Among 11 crystals of space group P3m1, we look for an effective electron mass of 0.64 mₑ, within 0.02 mₑ, and run r2SCAN in the unnamed code on one candidate at a time.

From earlier calculations, the minimum direct gap of each candidate is known:

```
candidate    minimum direct gap (eV)
MgZnS2                           3.0
Mg2Pb2TeSe3                      2.0
GeSiC2                           4.2
Zn3CdTe3Se                       0.7
NaLiS2                           1.5
AgGaS2                           1.5
GaB2SbAs2                        0.5
ScAl2N3                          3.3
MgZnSnO3                         1.4
NaLiSe2                          0.7
Cd2Hg2SeS3                       0.4
```

The search draws on earlier results for crystals of space group P3m1, in which the effective electron mass is mostly larger where the minimum direct gap is larger. We begin with NaLiS2, which gives 0.52 mₑ. The value falls short, so we move to Mg2Pb2TeSe3, with a larger minimum direct gap of 2.0 eV. It returns 0.65 mₑ. The search therefore ends with this crystal after two runs.